## Which of the crystals of four elements has the wanted effective hole mass

The task is to find, among 15 crystals of four elements, a crystal with an effective hole mass of 0.488 mₑ, within 0.070 mₑ. We calculate the effective hole mass for one candidate after another, with rSCAN in GPAW. Before these calculations, the structures were relaxed with a different method, r2SCAN. For reference, we list the minimum direct gap of each candidate. These values come from earlier calculations.

| candidate | structure | minimum direct gap (eV) |
|---|---|---|
| NbCu3Se2S2 | Cmm2 | 2.06 |
| AlGa3SbP3 | Pmm2 | 1.09 |
| Al6GaAs6P | Cm | 2.01 |
| AlGa2In3P6 | Pm | 1.56 |
| Al6GaAs6N | Cm | 1.08 |
| Zn6TeSe3S2 | Pm | 1.45 |
| Si2GeSnO8 | Imm2 | 3.43 |
| NbCu3Te2S2 | Cmm2 | 1.61 |
| Li2MoGeO6 | R-3 | 2.78 |
| Al2BAsP2 | I-4m2 | 1.11 |
| TiSiGeO6 | P2 | 4.81 |
| AlB2PN2 | I-4m2 | 1.61 |
| Zn7HgTe7Se | Pm | 0.98 |
| Mg2ZnCdSe4 | Cm | 1.96 |
| TiMnAlPt | F-43m | 0.62 |

Among crystals of four elements, a larger minimum direct gap has mostly gone together with a larger effective hole mass in earlier results. This helps us decide which candidate to try next.

For TiSiGeO6, the first crystal we calculate, the effective hole mass is 2.520 mₑ.

We are above the target, and a crystal with a smaller minimum direct gap comes next: NbCu3Te2S2, at 1.61 eV. Its result is 0.465 mₑ.

That matches the target of 0.488 mₑ, so this is the crystal we wanted, and the search is complete after two runs.